Tuning the volume per atom of TiTaWSi6 (P2) by strain along [001] under uniaxial stress

The question is at which strain along [001] under uniaxial stress the volume per atom of TiTaWSi6 (P2) reaches 13.49 Å³, within 0.03 Å³. It is answered by calculations with PBEsol in VASP. At settings other than -3, -1.5, 0, +1.5 and +3 %, no runs could be done.

A first run is made at 0 %. It gives 13.79 Å³.
It is known that stretching a crystal usually gives it more volume. With the current value too high, the search therefore moves to -3 %, where the result is 13.51 Å³.
Since this value satisfies the tolerance, the search terminates after two runs.